## Finding the pressure that gives Sc8AlInN10 (R-3m) a target density

I look for the pressure at which the density of Sc8AlInN10 (R-3m) comes to 4.939 g/cm³, within 0.010 g/cm³, using PBE in VASP. Runs were possible only at 0, 3, 6, 9 and 12 GPa, so the answer is limited to these settings.

I start at 0 GPa, which gives 4.674 g/cm³. The value so far is too low. Since pressure raises the density, I moved to 6 GPa, which gave 4.809 g/cm³.

A linear estimate gives about 11.8 GPa. The nearest setting to that is 12 GPa, where the result is 4.934 g/cm³. This result is within the tolerance, which ends the search after three runs.